Question: which of the 12 crystals that contain cadmium has a maximum zone-centre phonon frequency without LO shift of 420 cm⁻¹, within 8 cm⁻¹? The maximum zone-centre phonon frequency without LO shift is calculated with revPBE in SIESTA, one candidate at a time.

Mean nearest-neighbour distance of the candidates, from earlier calculations:

```json
[
  {"candidate": "CdPbSe2", "structure": "R-3m", "mean nearest-neighbour distance (Å)": 2.9795},
  {"candidate": "CdZnS2", "structure": "P3m1", "mean nearest-neighbour distance (Å)": 2.4529},
  {"candidate": "Cd4Pb2TeS5", "structure": "P3m1", "mean nearest-neighbour distance (Å)": 2.6870},
  {"candidate": "Cd2SeS", "structure": "Pmn2_1", "mean nearest-neighbour distance (Å)": 2.6314},
  {"candidate": "CdSnSeS", "structure": "Pmm2", "mean nearest-neighbour distance (Å)": 2.7182},
  {"candidate": "CsCd4As3", "structure": "P4/mmm", "mean nearest-neighbour distance (Å)": 2.9231},
  {"candidate": "CaCdSeS", "structure": "Pmm2", "mean nearest-neighbour distance (Å)": 2.6912},
  {"candidate": "MgCdSeS", "structure": "Pmm2", "mean nearest-neighbour distance (Å)": 2.5711},
  {"candidate": "CdF2", "structure": "P4_2/mnm", "mean nearest-neighbour distance (Å)": 2.2872},
  {"candidate": "Al2CdPd", "structure": "Heusler", "mean nearest-neighbour distance (Å)": 2.8210},
  {"candidate": "CdPbTe2", "structure": "R-3m", "mean nearest-neighbour distance (Å)": 3.1662},
  {"candidate": "Li3Cd", "structure": "Fm-3m", "mean nearest-neighbour distance (Å)": 2.8808}
]
```

Among crystals that contain cadmium, a larger mean nearest-neighbour distance has mostly gone with a lower maximum zone-centre phonon frequency without LO shift in earlier results. The choice of candidate follows this trend. First candidate: MgCdSeS, with a maximum zone-centre phonon frequency without LO shift of 316 cm⁻¹. Too low. Next candidate, smaller in mean nearest-neighbour distance: CdF2 (2.2872 Å), with 425 cm⁻¹. This meets the target of 420 cm⁻¹, so the search ends with this crystal.